For CaAlSiH (P3m1), the biaxial strain in the (0001) plane is sought at which the mean nearest-neighbour distance equals 2.0865 Å, within 0.0020 Å. Calculations with PBEsol+D3, carried out in GPAW 26.7.0, provide the answer. Only the settings -3, -2, -1 and 0 % are accessible to calculation.

At -1 %, the starting point, the result is 2.0737 Å. The next run uses 0 % and gives 2.0858 Å. This setting was chosen because the value so far was too low, and stretching a crystal usually moves its atoms apart. This result agrees with the target of 2.0865 Å within the tolerance, and the search ends after two runs.